## Finding a crystal with a given work function among films that contain silicon

Which of 13 films that contain silicon has a work function of 4.376 eV, within 0.060 eV? I calculate the work function with r2SCAN in the unnamed code, one candidate at a time.

For each candidate, the mean nearest-neighbour distance from earlier calculations is:

| candidate | crystal structure | film | mean nearest-neighbour distance (Å) |
|---|---|---|---|
| Hf4Ti2Si3(100) | – | 10 Å, Ti at the surface | 2.6574 |
| CuIr3Si2(100) | – | 8 Å, Cu at the surface | 2.4070 |
| TaW2Si6(100) | C2/m | 7.9 Å | 2.5444 |
| NiRu2Si6(100) | Immm | 7.7 Å | 2.3200 |
| W2MoSi4Ge2(100) | Fmm2 | 9.2 Å | 2.5375 |
| NbSiAs(100) | P4/nmm | 8.7 Å | 2.5738 |
| Hf3Si2(101) | P4/mbm | 6.4 Å | 2.5970 |
| IrRuSi2(110) | P4/mmm | 6.3 Å | 2.4846 |
| NiRuSi2(100) | Pmn2_1 | 4.5 Å | 2.2956 |
| CoNiSi4(10-10) | R-3m | 4.4 Å | 2.2544 |
| Pd5PtSi3(010) | Amm2 | 22.2 Å | 2.4269 |
| ThRhSi3(100) | I4mm | 6.4 Å | 2.5024 |
| Sc2AlSi2(100) | P4/mbm | 19.6 Å | 2.5492 |

In earlier results for films that contain silicon, the work function mostly went down when the mean nearest-neighbour distance went up. This guides the search.

The first candidate is NiRu2Si6(100), with a work function of 4.949 eV.

Above the target. A crystal with a larger mean nearest-neighbour distance comes next, Pd5PtSi3(010) with 2.4269 Å, giving 4.678 eV.

A linear estimate from the last two results gives a mean nearest-neighbour distance of roughly 2.5460 Å. The closest remaining candidate is TaW2Si6(100) (2.5444 Å), which yields 4.370 eV.

The result lies within the tolerance, so this crystal is the one sought.